We sought the strain along [100] under uniaxial stress at which the effective hole mass of TiGeO4 (Pmmm) reaches 1.847 mₑ, within 0.010 mₑ, using PBE calculations in VASP 6.6.1. Runs can be carried out only at -2, -1, 0, +1 and +2 %, with no intermediate settings.

Starting at +1 %, we obtain 1.734 mₑ. This is too low, and since a single run does not show which direction to take, a second run was made at −1 %, giving 1.847 mₑ. This agrees with the target of 1.847 mₑ within the tolerance, and the search therefore ends here.